This search goes through 11 crystals of three elements to find one with an elastic constant C44 of 80.2 GPa, within 4.0 GPa. The elastic constant C44 is calculated for one candidate at a time, using SevenNet-0 in SevenNet 0.13.0. Here is the volume per atom of each candidate, taken from earlier calculations.

| candidate | structure | volume per atom (Å³) |
|---|---|---|
| KAlTe2 | P3m1 | 39.68 |
| V2W3C5 | P-6m2 | 10.05 |
| VRuSi4 | P4/mmm | 14.84 |
| Ge3Te2Se | I4/mmm | 25.86 |
| MnCoO3 | R-3 | 10.04 |
| Ru8SiGe3 | P-6m2 | 14.05 |
| Ce2ZrS6 | P-3m1 | 22.64 |
| Al2GaN3 | P3m1 | 11.00 |
| CaCuS2 | P4/mmm | 20.15 |
| HfGe5N8 | F-43m | 10.88 |
| LaSmCl6 | P-6 | 26.36 |

In earlier results for crystals of three elements, the crystals with a lower elastic constant C44 were mostly the ones with a larger volume per atom, so we use the volume per atom to guide the search.

Our first calculation is for V2W3C5. The result is 107.0 GPa. To bring the value down, we choose a crystal with a larger volume per atom, namely VRuSi4 (14.84 Å³). The result is 81.8 GPa. This is close enough to the target of 80.2 GPa, so the search ends with this crystal after two runs.